Locating a crystal of specified volume per atom among crystals that contain gallium

Which of 10 crystals that contain gallium has a volume per atom of 15.29 Å³, within 0.40 Å³? The volume per atom is calculated for one candidate at a time with PW91 in Quantum ESPRESSO. The mean atomic mass of each candidate is already known and is listed below.

\begin{tabular}{lrr}
\hline
candidate & structure & mean atomic mass (u) \\
\hline
Sc2GaInN4 & Pmm2 & 41 \\
GaInN2 & P3m1 & 53 \\
AgGaS2 & I-42d & 60 \\
LaGa2 & P6/mmm & 93 \\
LiGa & Fd-3m & 38 \\
AgGaS2 & R3m & 60 \\
Al4GaP5 & I-4m2 & 33 \\
GaInSb2 & P3m1 & 107 \\
Li3Ga2 & R-3m & 32 \\
Ti2GaC & P6\_3/mmc & 44 \\
\hline
\end{tabular}

Earlier results for crystals that contain gallium show that those with a higher mean atomic mass mostly have a larger volume per atom. This guides the choice of candidate.

LaGa2 is taken first. Its volume per atom is 24.07 Å³. The result exceeds the target. The next candidate is therefore AgGaS2 (I-42d), whose mean atomic mass is lower at 60 u, and it yields 22.09 Å³. The value lies above the target, so Al4GaP5, whose mean atomic mass of 33 u is lower, is calculated next, giving 20.90 Å³. With the result above the target, Li3Ga2 follows, having a mean atomic mass of 32 u, which is lower. Its result is 15.34 Å³. This crystal meets the target within the tolerance and is the one sought, found after four runs.